**Search over share of Ge replaced by Si for a target density of NiPd2PtGe4 (Pm)**

This section records a search for the share of Ge replaced by Si at which the density of NiPd2PtGe4 (Pm) equals 9.023 g/cm³ to within 0.090 g/cm³. All runs used PBEsol in Quantum ESPRESSO. My runs can be set up at 0, 25, 50, 75 and 100 % and nowhere else.

My first run was at 50 %, and the result is 9.496 g/cm³. Too high, but from one run alone I could not tell which way to move. A second run at 75 % gives 9.057 g/cm³. This is within the tolerance, so I ended the search here.